A worked search: density across crystals that contain nickel

In this example we search 12 crystals that contain nickel for one with a density of 14.9 g/cm³, within 0.2 g/cm³. Each candidate's density is calculated in turn with PBE in GPAW 26.7.0.

The following table gives the mean atomic mass of each candidate. These values are already known.

| candidate | structure | mean atomic mass (u) |
|---|---|---|
| MnFe4Ni2 | R-3m | 56.5 |
| NiAg | WC type | 83.3 |
| SrZrNi4Si4 | P4mm | 52.6 |
| Ni2TeS | P-6m2 | 69.3 |
| NiCuAg2Au4Sn4 | C2/m | 133.4 |
| Nb7Ni6 | R-3m | 77.1 |
| Ni2RuSi6 | I4/mmm | 43.0 |
| Ta2Ni | I4/mcm | 140.2 |
| AlNiRuW | F-43m | 92.6 |
| FeNiGe | P6_3/mmc | 62.4 |
| Al2NiAg | P-6m2 | 55.1 |
| CoNi2Pt2Si4 | P3m1 | 75.4 |

Earlier results for crystals that contain nickel show that those with a higher mean atomic mass mostly have a higher density. We use this to guide our choice.

We begin with FeNiGe, which gives a density of 8.4 g/cm³.

Too low. Following the rule of thumb, we move to a higher mean atomic mass and try NiCuAg2Au4Sn4 (133.4 u), which gives 11.2 g/cm³.

That falls short of the target, so we choose a candidate with a higher mean atomic mass, namely Ta2Ni at 140.2 u. The calculation gives 14.8 g/cm³.

The result is near enough to 14.9 g/cm³, and this crystal is the one we wanted.